This entry searches 14 crystals that contain tin for one with a band gap of 2.79 eV, within 0.10 eV. Candidates are calculated one by one with r2SCAN+D3(BJ)-ATM in the unnamed plane-wave code. The volume per atom of each candidate is known from earlier calculations. The table lists them.

| candidate | volume per atom (Å³) |
|---|---|
| Ba3Sn2Te7 (I4/mmm) | 37.46 |
| KLaZrSnO6 (I4/mmm) | 13.65 |
| ThSn (CsCl type) | 28.84 |
| HfZn2SnO6 (R3) | 11.40 |
| WSnS4 (P-6m2) | 20.31 |
| Hf3SnSe8 (P-3m1) | 25.90 |
| MgSnO2 (P4/nmm) | 14.51 |
| Ge2SnSe3S3 (P31m) | 22.73 |
| SnTeS (P4_2mc) | 31.18 |
| Zn2SnO4 (spinel) | 11.44 |
| HfSiGeSnO8 (Imm2) | 10.39 |
| Sr2TiSnO6 (Pmm2) | 12.63 |
| TiSn2Se3S3 (P3m1) | 23.58 |
| TiSnO4 (I4_1md) | 11.21 |

For crystals that contain tin, earlier results indicate that the band gap is mostly smaller where the volume per atom is larger. The search uses this to decide which candidate to try.

MgSnO2 is calculated first. It gives 1.83 eV.

Too low. Next is a crystal with a smaller volume per atom, HfSiGeSnO8 at 10.39 Å³. Result: 2.85 eV.

This crystal meets the target. Done.